Which of 10 crystals that contain phosphorus has an effective electron mass of 0.199 mₑ, within 0.040 mₑ? We calculate the effective electron mass one candidate at a time with LAK in VASP.

From earlier calculations, the band gap of every candidate is already known:

| candidate | band gap (eV) |
|---|---|
| In5As4P (I-4m2) | 0.44 |
| RbSn4P3O12 (F-43c) | 4.03 |
| HfZnP2 (R3m) | 0.83 |
| CsSnP (P6_3mc) | 0.87 |
| CaMg2BiP (P3m1) | 0.95 |
| GaBSbP (P3m1) | 1.10 |
| TaNbP2O10 (P4mm) | 3.72 |
| Ga4Sb2AsP (P-42m) | 0.41 |
| CsZnP (P-6m2) | 1.11 |
| AlBSbP (P3m1) | 1.18 |

For crystals that contain phosphorus, earlier results mostly pair a larger band gap with a larger effective electron mass. Candidates are picked with this in mind.

First up is GaBSbP: 0.380 mₑ. Too high. Moving to a smaller band gap, we try CsSnP (0.87 eV) and get 0.179 mₑ. This crystal is the one sought, so the search ends after two runs.